This entry tracks a search over biaxial strain in the (110) plane for Sn5Te3SeS (I4mm). The target is a mean nearest-neighbour distance of 2.8750 Å within 0.0020 Å, and each run uses CHGNet 0.3.0 in the chgnet package. Available settings for the runs: 0, +1, +2 and +3 %, and no others.

First run at 0 %: 2.9243 Å. With the starting run at the edge of the range and its value too high, all remaining candidates lie on one side. Result for +2 %: 2.9079 Å. The value moved toward the target without reaching it. A run further along, at +3 %, returns 2.8746 Å. Close enough to 2.8750 Å. Done after three runs. By interpolation, the setting for exactly 2.8750 Å is about +2.99 %.

Runs so far, in chronological order:

```
strain (%)  mean nearest-neighbour distance (Å)
0                                        2.9243
2                                        2.9079
3                                        2.8746
```